Required share of S replaced by Se for a given lattice parameter b of Zn2Cd2HgS5 (Cm)

This memo records a search for the share of S replaced by Se at which Zn2Cd2HgS5 (Cm) reaches a lattice parameter b of 4.0896 Å, give or take 0.0100 Å. All runs use PBE in VASP. For this check, calculations are possible at 0, 20, 60, 80 and 100 % only, and I cannot add intermediate settings.

A first calculation at 0 % yields 4.0424 Å.

I began at one end of the available settings. The value was too low, so the only settings left to try were on one side, and I continued with 20 %. It gave 4.0890 Å. The run at 20 % gives 4.0890 Å and meets the target. In total I needed two runs.